Which biaxial strain in the (001) plane gives PbTiO3 (I4/m) the wanted minimum direct gap

WC calculations in GPAW are used to find the biaxial strain in the (001) plane that gives PbTiO3 (I4/m) a minimum direct gap of 2.44 eV. A result within 0.01 eV counts as a match. The geometries used here come from an earlier relaxation with PBE. No setting other than -3, -1.5, 0, +1.5 and +3 % is open for a run.

The first run, at 0 %, gives 2.29 eV. This is too low. One run does not show which way to go, so a second run is made at +3 %. It gives 2.44 eV. The search ends here, after two runs. The result is within the tolerance.